This page records a search among 15 crystals that contain oxygen for a band gap of 2.31 eV (tolerance 0.10 eV). Calculations were done one by one with PBE in SIESTA.

From earlier calculations I have the formation energy for every candidate:

```
candidate               formation energy (eV/atom)
HfTiO4 (Pmc2_1)                            -3.2179
Lu2Ge2O7 (Fd-3m)                           -2.6259
ZrHfO4 (R-3m)                              -3.4621
Zr3O (R32)                                 -1.4602
Sr2TiSnO6 (Fm-3m)                          -2.7355
Mg3ZnO4 (I4/mmm)                           -2.4141
ZrTi2NbO8 (Imm2)                           -3.0486
MgCuW2O8 (P2)                              -2.0249
HfAl2PbO6 (R32)                            -2.6516
ScAl2GaSiO8 (Cm)                           -2.6819
NaBiSO (I4_1md)                            -0.9537
La4SeSO4 (P2/m)                            -3.1973
NaLaZr2O6 (I-42m)                          -3.2342
BaSr2Ru3O9 (Cmmm)                          -1.8824
Sr4TiNb2PbO12 (P4/mmm)                     -2.7042
```

I chose the next candidate using a trend from earlier results for crystals that contain oxygen: where the formation energy is higher, the band gap is mostly smaller.

I started with ScAl2GaSiO8, which gives 3.67 eV. Too high. I moved to MgCuW2O8, whose formation energy is higher at -2.0249 eV/atom, and got 0.00 eV. By a straight line through the two latest results, the target lies near a formation energy of -2.4384 eV/atom. So next is Mg3ZnO4, at -2.4141 eV/atom: 2.37 eV. That matches the target of 2.31 eV within the tolerance, so this crystal is the one, found after three runs.